## Finding the right biaxial strain in the (100) plane for the volume per atom of BaSrHfTiO6 (Pmmm)

The aim was a volume per atom of 13.33 Å³ for BaSrHfTiO6 (Pmmm), within 0.04 Å³, by adjusting the biaxial strain in the (100) plane. All runs were PBEsol calculations in the unnamed plane-wave code. The calculations can only be run at -2, -1, 0, +1 and +2 %.

To begin with I did a run at 0 % and got 13.12 Å³. So far the value had come out too low. As stretching a crystal usually gives it more volume, the sensible next step was +1 %, and that run gave 13.31 Å³. That falls within the tolerance, so no further runs were needed.